Biaxial strain in the (0001) plane needed for a given volume per atom in ZnBeS2 (P3m1)

We look for the biaxial strain in the (0001) plane that brings the volume per atom of ZnBeS2 (P3m1) to 16.506 Å³, within 0.080 Å³, using PBE calculations in Quantum ESPRESSO. Only the settings -3, -1.5, 0, +1.5 and +3 % are available for runs.

A first run at 0 % yields 17.258 Å³. So far the value is too high, and stretching a crystal usually gives it more volume. Hence the next run uses -1.5 %. Result: 16.864 Å³. The last two runs give a linear estimate of about -2.9 %. At -3 %, the nearest available setting, the result is 16.469 Å³. The result is close enough to 16.506 Å³, and the search is complete after three runs.

The runs above, listed in the order in which they were carried out:

```json
[
  {"strain (%)": 0, "volume per atom (Å³)": 17.258},
  {"strain (%)": -1.5, "volume per atom (Å³)": 16.864},
  {"strain (%)": -3, "volume per atom (Å³)": 16.469}
]
```